We search for the strain along [010] under uniaxial stress at which the minimum direct gap of Na2Bi2SeS3 (Imm2) equals 0.806 eV within 0.010 eV, using PBE in VASP. Runs can only be done at -3.6, -2.4, -1.2 and 0 %. Nothing in between is available.

The search begins at 0 %, with a result of 0.941 eV. With the first run at an extreme setting giving too high a value, there was only one way to go, and -2.4 % was run next, giving 0.801 eV. The target of 0.806 eV is met within the tolerance, and the search finishes after two runs.